I looked for the strain along [1-100] under uniaxial stress at which YSc4N5 (R-3m) has a volume per atom of 12.35 Å³, within 0.02 Å³. The runs used MACE-MPA-0 in MACE 0.3.16. We can only run it at -2, -1, 0, +1 and +2 %.

At 0 %, the result was 12.19 Å³.

The value so far is too low. We know that stretching a crystal usually gives it more volume. So I tried +2 % next. It gives 12.35 Å³.

This lies within the tolerance of the target. The search took two runs.